# Selection by minimum direct gap from crystals that contain aluminium

Target: minimum direct gap of 2.503 eV (tolerance 0.100 eV). Candidates: 8 crystals that contain aluminium. Method: WC, GPAW 26.7.0, one candidate per run. The calculations use structures previously relaxed with r2SCAN.

Known values of mean atomic mass for all candidates:

```json
[
  {"candidate": "AlBN2", "structure": "P3m1", "mean atomic mass (u)": 16},
  {"candidate": "Al2Se3", "structure": "I4_1md", "mean atomic mass (u)": 58},
  {"candidate": "Al2GaSb3", "structure": "I-4m2", "mean atomic mass (u)": 81},
  {"candidate": "Al6PN5", "structure": "Cm", "mean atomic mass (u)": 22},
  {"candidate": "Al2InAs3", "structure": "Imm2", "mean atomic mass (u)": 66},
  {"candidate": "AlGaAg2S4", "structure": "I-4", "mean atomic mass (u)": 55},
  {"candidate": "Al4CO4", "structure": "Cmc2_1", "mean atomic mass (u)": 20},
  {"candidate": "AlGa2N3", "structure": "Imm2", "mean atomic mass (u)": 35}
]
```

In earlier results for crystals that contain aluminium, mean atomic mass and minimum direct gap mostly move in opposite directions: a higher mean atomic mass means a smaller minimum direct gap. This informs which candidate is tried. For AlBN2, the first candidate, the calculation gives 5.094 eV. This is too high, so a crystal with a higher mean atomic mass is next: AlGaAg2S4, with 55 u. It gives 1.398 eV. Below target. A candidate with a lower mean atomic mass is taken: AlGa2N3, mean atomic mass = 35 u, giving 2.500 eV. The result matches 2.503 eV, so this crystal is the one sought. The search ends after three runs.